16 crystals of space group P4mm are candidates. Target density: 8.84 g/cm³, within 0.20 g/cm³. Each is calculated in turn with LDA in SIESTA 5.4.2. The candidates, with mean atomic mass as already known:

```
candidate     mean atomic mass (u)
CuAu2Sn                      144.0
ScVMnCo                       52.4
CaSnO2                        47.7
TiHgBi2O6                     76.2
BaSrTi2O6                     41.7
AgNbO3                        49.8
Cr2Ag6BrClO8                  55.3
MgZrO3                        32.7
Ag2PbAsP                     105.8
Ca2GeSnF8                     35.3
In2BiSb                      140.1
ScNbMnCo                      62.9
MgSnO2                        43.8
HfPbO3                        86.7
Al3NiCuIr                     65.9
Li2PbAsP                      65.4
```

Earlier results for crystals of space group P4mm show that those with a higher mean atomic mass mostly have a higher density. This guides the choice.

The first candidate, BaSrTi2O6, gives 5.81 g/cm³.

The result is too low, so TiHgBi2O6 follows, its mean atomic mass higher at 76.2 u. Result 8.78 g/cm³.

It is within tolerance, so this is the crystal sought.